Calculations with PBEsol in VASP are performed on one candidate at a time to find which of 9 crystals that contain rubidium has a refractive index of 1.652, within 0.020. As a starting point, the minimum direct gap of each candidate, as determined in earlier calculations, is shown below.

```json
[
  {"candidate": "RbKIBr (P4/mmm)", "minimum direct gap (eV)": 3.99},
  {"candidate": "RbYO2 (R-3m)", "minimum direct gap (eV)": 3.73},
  {"candidate": "RbMgF3 (cubic perovskite)", "minimum direct gap (eV)": 7.32},
  {"candidate": "Rb2KTaO8 (I-42m)", "minimum direct gap (eV)": 3.33},
  {"candidate": "RbO (P-62m)", "minimum direct gap (eV)": 2.02},
  {"candidate": "RbClO3 (P2_1/m)", "minimum direct gap (eV)": 5.51},
  {"candidate": "RbAg2PS4 (I-42m)", "minimum direct gap (eV)": 1.72},
  {"candidate": "CsRbICl (P4mm)", "minimum direct gap (eV)": 4.10},
  {"candidate": "RbHf2AlO6 (P4/mmm)", "minimum direct gap (eV)": 2.52}
]
```

Earlier results indicate that, within crystals that contain rubidium, the refractive index mostly falls as the minimum direct gap rises: those with a larger minimum direct gap have a lower refractive index. The search was directed on this basis.

For RbO, the first crystal calculated, the refractive index comes out as 1.687. The result lies above the target. Accordingly, RbHf2AlO6, whose minimum direct gap of 2.52 eV is larger, is calculated next and gives 2.007. Against the expected trend, RbHf2AlO6 gives a value further from the target. Evidently the minimum direct gap is not the sole factor, and further candidates are examined. To lower the result, a crystal with a larger minimum direct gap is selected: CsRbICl (4.10 eV). Its calculation yields 1.613. A straight-line estimate through the latest two results gives a minimum direct gap of about 3.94 eV. Of the candidates not yet calculated, RbKIBr lies nearest, at 3.99 eV, and yields 1.658. The target of 1.652 is reached within the tolerance, and the search was completed after four runs with this crystal.